At which pressure does the density of Ru (hcp) reach 12.49 g/cm³, within 0.01 g/cm³? We answer this with EAM calculations in LAMMPS 22 Jul 2025. We pick the answer from 0, 3, 6 and 9 GPa, because those are the only settings we can run.

Our first run uses 0 GPa and returns 12.36 g/cm³.

The current value is too low. Physics tells us that pressure raises the density. On that basis we pick 3 GPa next and get 12.44 g/cm³.

A straight line through the last two runs reaches the target at about 4.9 GPa. The nearest available setting is 6 GPa, which gives 12.49 g/cm³.

With this result inside the tolerance, the search is complete.